# Which pressure gives the target change in volume per atom for Ga2InAs3 (Imm2)

Using the unnamed code with PBEsol, I looked for the pressure at which the change in volume per atom of Ga2InAs3 (Imm2) came to −2.9 %, allowing a deviation of 0.1 %. I was limited to runs at 0.5, 1, 1.5 and 2 GPa, so no intermediate settings were tried.

My first run was at 0.5 GPa. It gave −0.8 %. The result from the first run, made at an end setting, was too high. Because no setting existed past that end, the search could only continue in one direction, and 1.5 GPa gave −2.2 %. Drawing a straight line through the last two results put the target at roughly 2.00 GPa, so I ran the closest available setting, 2 GPa. It gave −2.9 %. Since that was close enough to −2.9 %, no further runs were needed.

The table below lists every run from above, in the order it was made.

<table>
<tr><th>pressure (GPa)</th><th>change in volume (%)</th></tr>
<tr><td>0.5</td><td>−0.8</td></tr>
<tr><td>1.5</td><td>−2.2</td></tr>
<tr><td>2</td><td>−2.9</td></tr>
</table>